# Finding the biaxial strain in the (001) plane that gives VTl3Se4 (I-43m) the wanted mean nearest-neighbour distance

The question here is at which biaxial strain in the (001) plane the mean nearest-neighbour distance of VTl3Se4 (I-43m) reaches 2.576 Å, within 0.001 Å. I answer it with calculations using PBEsol in Quantum ESPRESSO. Runs are possible only at the following settings: -4.5, -3, -1.5 and 0 %.

At -4.5 % the result is 2.569 Å.

The value so far is too low. Since stretching a crystal usually moves its atoms apart, the next run moves to -1.5 %, which gives 2.584 Å.

The straight line through the two latest points crosses the target at roughly -3.1 %. At -3 %, the nearest setting, the value is 2.576 Å.

With this result inside the tolerance, the search is complete after three runs.

Below is the full list of these runs, in the order in which they were run.

```
strain (%),mean nearest-neighbour distance (Å)
-4.5,2.569
-1.5,2.584
-3,2.576
```